**Selecting one of the films that contain sulfur by electron affinity**

Using SIESTA with WC, the electron affinity is calculated for candidates from 14 films that contain sulfur, one at a time, until one reaches 3.84 eV within 0.07 eV. Each structure had already been relaxed with PBEsol, and these calculations were performed on the resulting geometries. The band gap of each candidate is known from earlier calculations and is listed below.

\begin{tabular}{lrrr}
\hline
candidate & crystal structure & film & band gap (eV) \\
\hline
CdSbS2Br(010) & C2/m & 5.9 Å & 1.0 \\
K3Ag2Bi5S10(11-20) & – & 10 Å, Ag at the surface & 0.7 \\
ZrHgS3(11-20) & R-3c & 13.2 Å & 0.9 \\
KBiS2(11-20) & – & 10 Å, K at the surface & 1.2 \\
ZnCd2SeS2(100) & Imm2 & 4.1 Å & 2.5 \\
Mg2Zn3S5(11-20) & R3m & 5.8 Å & 3.1 \\
PbS(001) & rock salt & 14.8 Å & 0.7 \\
Y10S2O13(100) & – & 11 Å, S at the surface & 2.2 \\
Ga4Se5S(010) & – & 12 Å, S at the surface & 1.3 \\
K3Na2Bi5S10(11-20) & – & 10 Å, Na at the surface & 1.1 \\
Na2SO4(001) & Fddd & 6.2 Å & 5.0 \\
TiCu4S4(001) & I-42m & 15.7 Å & 1.0 \\
CdHgTeS(11-20) & P3m1 & 8.7 Å & 1.4 \\
AgAuS(100) & Cmcm & 6.7 Å & 1.1 \\
\hline
\end{tabular}

For films that contain sulfur, previous results indicate that the electron affinity is mostly smaller where the band gap is larger, and the search makes use of this. A first calculation, for K3Ag2Bi5S10(11-20), returns 4.53 eV. Since the result is above the target, CdHgTeS(11-20) is chosen next for its larger band gap of 1.4 eV. Its result is 3.86 eV. The result is within tolerance of the target, which identifies this as the crystal sought.